A density of 6.58 g/cm³, within 0.20 g/cm³, was sought for Hf2Si3Ge (C2) by varying the share of Hf replaced by Zr. All runs were performed with PBEsol in VASP 6.6.1. Results can be obtained at 0, 25, 50, 75 and 100 %, and at no other settings.

At 100 %, the first calculation yielded 5.67 g/cm³.

With the first run placed at the end of the range and its value found to be too low, the settings on one side were excluded. The calculation at 75 % followed and gave 6.44 g/cm³.

This lies within the tolerance, and the search was ended after two runs.